ZnCdSi2As4 (I-4): maximum zone-centre phonon frequency without LO shift as a function of biaxial strain in the (100) plane

The question is at which biaxial strain in the (100) plane the maximum zone-centre phonon frequency without LO shift of ZnCdSi2As4 (I-4) reaches 400.6 cm⁻¹, within 0.8 cm⁻¹. Calculations with HSE06 in the unnamed code answer it. The permitted settings are -1, 0, +1 and +2 %. Runs at other settings are not possible.

Starting at +2 % gives a value of 389.9 cm⁻¹.

The opening run used the extreme setting at one end. Its value lay below the target. The remaining candidates all lie on one side of it. Of these, +1 % comes next. It yields 395.4 cm⁻¹.

By a linear estimate, the target lies near +0.1 %. The next run uses 0 %, which is nearest. It gives 400.7 cm⁻¹.

The result matches the target of 400.6 cm⁻¹ within the tolerance. The search stops after three runs.